Calculations with r2SCAN in the unnamed code, made one candidate at a time, are used to find which of 9 crystals that contain thorium reaches a minimum direct gap of 0.84 eV, within 0.20 eV. Earlier calculations already give the formation energy of each candidate, as the table below shows.

| candidate | structure | formation energy (eV/atom) |
|---|---|---|
| ThGeO4 | I4_1/amd | -3.0184 |
| ThNiSn | half-Heusler | -0.7380 |
| ThSeO | P4/nmm | -3.2305 |
| ThTi2O6 | C2/c | -3.6192 |
| ThPtSn | half-Heusler | -1.1856 |
| ThO2 | fluorite | -4.1998 |
| Th2BrN2Cl | P2_1/m | -2.3673 |
| ThGeO4 | I4_1/a | -3.0174 |
| ThPdSn | half-Heusler | -0.9618 |

Looking at earlier results for crystals that contain thorium, a higher formation energy generally comes with a smaller minimum direct gap. This trend, limited to crystals that contain thorium, shapes the search.

First up is ThTi2O6: its minimum direct gap comes out at 3.80 eV.

To bring the value down, the next choice has a higher formation energy: ThPtSn, at -1.1856 eV/atom, giving 0.88 eV.

This is the crystal being sought, so the search ends here.